**Searching crystals of space group Pmc2_1 for a given maximum zone-centre phonon frequency without LO shift**

Here the question is which of 10 crystals of space group Pmc2_1 has a maximum zone-centre phonon frequency without LO shift of 1034.14 cm⁻¹, within 20.00 cm⁻¹. To answer it, I calculate the maximum zone-centre phonon frequency without LO shift with PET-OMAD-S in UPET 0.3.1, one crystal at a time.

The table below gives the mean atomic mass of each candidate, which is known in advance.

\begin{tabular}{lr}
\hline
candidate & mean atomic mass (u) \\
\hline
ZrVSi2 & 50 \\
MoSiGe & 66 \\
ZrNbSi2 & 60 \\
Hf2SiC & 99 \\
ZrTaSi2 & 82 \\
SiGeSn2N4 & 49 \\
AlTlPN & 69 \\
TiWO5 & 45 \\
HfWO5 & 63 \\
PdPtSiGe & 101 \\
\hline
\end{tabular}

I choose the next candidate using a trend from earlier results: in crystals of space group Pmc2_1, a higher mean atomic mass mostly comes with a lower maximum zone-centre phonon frequency without LO shift. The first candidate is ZrNbSi2. Its maximum zone-centre phonon frequency without LO shift comes out as 419.12 cm⁻¹. That is too low, so I turn to a crystal with a lower mean atomic mass: TiWO5, whose mean atomic mass is 45 u. It gives 1033.77 cm⁻¹. So this is the crystal the search was after, and I stop here.